Finding a crystal with a set formation energy among crystals of three elements

The task is to find which of 10 crystals of three elements has a formation energy of −1.216 eV/atom, within 0.070 eV/atom. The formation energy is calculated for one candidate at a time, with SevenNet-l3i5 in SevenNet 0.13.0. The mean nearest-neighbour distance of each candidate is known from earlier calculations. The table lists these values.

```
candidate  structure  mean nearest-neighbour distance (Å)
Ti4C3N          R-3m                               2.1411
SrSb2O6        P-31m                               2.0832
Zn3SiO5          R3m                               1.8258
In2Ni3Bi2       C2/m                               2.6785
Y3H5C          P-62m                               2.2468
Al2CO          P-6m2                               2.0046
NaAgO         I4/mmm                               2.1854
MgGa2O4          R3m                               1.9571
CoNiSn8         C222                               2.7046
FeBiBr        Pmn2_1                               2.5319
```

Among crystals of three elements, a larger mean nearest-neighbour distance mostly goes with a higher formation energy. The search uses this to pick candidates.

1. The search starts with FeBiBr. The result is −0.035 eV/atom.
2. The result is too high. So the search turns to a smaller mean nearest-neighbour distance. The choice is SrSb2O6, at 2.0832 Å. Its result is −1.924 eV/atom.
3. The straight line through the last two results points to a mean nearest-neighbour distance of about 2.2514 Å. The next candidate is Y3H5C, at 2.2468 Å. Its value is −0.264 eV/atom.
4. By a straight line through the last two points, the target lies near a mean nearest-neighbour distance of 2.1530 Å. Of the candidates left, Ti4C3N is closest, with 2.1411 Å. It yields −1.146 eV/atom.

The target of −1.216 eV/atom is reached within the tolerance. This crystal is the answer, found after four runs.